Which of 10 crystals of space group P4/mbm has a shear modulus of 30.7 GPa, within 4.0 GPa? We calculate the shear modulus for one candidate at a time, with PET-OMAD-S in UPET 0.3.1.

Below is the mean nearest-neighbour distance of each candidate, as found in earlier calculations.

| candidate | mean nearest-neighbour distance (Å) |
|---|---|
| Ta3Ga2 | 2.5486 |
| Nb3C2 | 2.2914 |
| ScB2C2 | 1.7069 |
| Li2Ga5 | 2.6834 |
| YB2C2 | 1.7470 |
| LaB2C2 | 1.7906 |
| Li2Cd5 | 2.9125 |
| LiNbO3 | 2.0464 |
| Li2Ge5 | 2.7175 |
| ReWO6 | 1.8807 |

Earlier results for crystals of space group P4/mbm show a pattern. Those with a larger mean nearest-neighbour distance mostly have a lower shear modulus. We use this to choose the next candidate.

Our first choice is Nb3C2. The calculated shear modulus is 130.4 GPa. The result is too high. A crystal with a larger mean nearest-neighbour distance should help. We choose Li2Cd5, at 2.9125 Å, and get 12.0 GPa. A linear estimate through the two most recent results gives a mean nearest-neighbour distance of about 2.8144 Å. Of the candidates still available, Li2Ge5 lies nearest at 2.7175 Å, and its result is 29.0 GPa. So this is the crystal we were looking for.